Selecting a crystal from crystals of space group P-4m2 by its band gap

The aim is to find which of 9 crystals of space group P-4m2 has a band gap of 0.553 eV, within 0.100 eV. The band gap is calculated for one candidate at a time, with HSEsol in the unnamed code. The geometries used here come from an earlier relaxation with PBE. The mean atomic mass of each candidate is already known and listed below.

| candidate | mean atomic mass (u) |
|---|---|
| Y2NiPtSb2 | 112.5 |
| Ga2AsP | 61.3 |
| In2AsP | 83.9 |
| YTaO4 | 55.6 |
| LaTaO4 | 64.0 |
| ScTaO4 | 48.3 |
| Ga2SbP | 73.0 |
| Ga2PN | 46.1 |
| HfTiO4 | 48.4 |

For crystals of space group P-4m2, earlier results link mean atomic mass and band gap. Those with a higher mean atomic mass mostly have a smaller band gap. This relation guides the choice.

1. Beginning with YTaO4, the calculated band gap is 3.869 eV.
2. The result is above the target. The next candidate, In2AsP, has a higher mean atomic mass of 83.9 u and gives 0.511 eV.

The result meets the target of 0.553 eV within the tolerance. This crystal is the one sought, and the search ends after two runs.